At which share of Si replaced by Ge does the formation energy of Si4PbC5 (R3m) come to 0.239 eV/atom, within a tolerance of 0.020 eV/atom? This is established through calculations with PBEsol using the unnamed code. The set of permitted settings comprises 0, 25, 50, 75 and 100 % and nothing beyond these.

The first run, at 100 %, gives 0.680 eV/atom. At the limit of the range the value obtained was higher than required. The search therefore moves inward to 75 %, for which the calculation gives 0.582 eV/atom. The direction of the last step was correct, but its size was insufficient, so a run at 50 %, beyond the previous setting, follows. It gives 0.479 eV/atom. The last step went in the right direction but not far enough. The next run is therefore made at 25 %, further along, and gives 0.356 eV/atom. A straight line fitted to the last two values meets the target at approximately 1 %. The run at 0 %, the setting closest to this estimate, returns 0.244 eV/atom. The result is therefore close enough to the target of 0.239 eV/atom, and the search ends after five runs.